The aim here is to find the biaxial strain in the (0001) plane at which the density of LaLuO3 (P3m1) reaches 8.354 g/cm³, within 0.010 g/cm³. This is done with calculations using SevenNet-0 in SevenNet. No settings other than -2.4, -1.6, -0.8 and 0 % can be used in the calculations.

Starting at 0 %, the calculated value is 8.144 g/cm³.

Because stretching a crystal usually lowers its density, and the value at this point is too low, it makes sense to move to −0.8 %. This run gave 8.209 g/cm³.

Drawing a straight line through the last two results puts the target at about −2.58 %. The closest available setting is −2.4 %, and there the value is 8.351 g/cm³.

The result is within the tolerance, so the search is complete after three runs.

To make the steps easier to follow, every run described above is listed in the table below in the order it was made.

| strain (%) | density (g/cm³) |
|---|---|
| 0 | 8.144 |
| −0.8 | 8.209 |
| −2.4 | 8.351 |